### A target density among crystals with the half-Heusler structure that contain antimony

The aim is a crystal with a density of 5.109 g/cm³, within 0.300 g/cm³, chosen from 12 crystals with the half-Heusler structure that contain antimony. Candidates are calculated one by one with PET-OMAD-S in UPET.

I already know the mean atomic mass of all candidates. Here it is:

| candidate | mean atomic mass (u) |
|---|---|
| ScPdSb | 91.05 |
| LiZnSb | 64.69 |
| LiMgSb | 51.00 |
| MgAgSb | 84.64 |
| MgCuSb | 69.87 |
| TiCoSb | 76.19 |
| ZrIrSb | 135.07 |
| LuPdSb | 134.38 |
| HfIrSb | 164.16 |
| CdAgSb | 114.01 |
| ScNiSb | 75.14 |
| TaFeSb | 119.52 |

Earlier results for crystals with the half-Heusler structure that contain antimony show that those with a higher mean atomic mass mostly have a higher density. I use this to guide my choice.

The first candidate is TaFeSb. It gives 11.659 g/cm³. Too high, then. I move to LiMgSb, whose mean atomic mass is lower at 51.00 u, and get 3.546 g/cm³. Drawing a straight line through the two latest points, I expect the target at a mean atomic mass of about 64.20 u. I take LiZnSb, at 64.69 u, the nearest one left, and obtain 5.167 g/cm³. The result lies within the tolerance of the target, which makes this the crystal I wanted.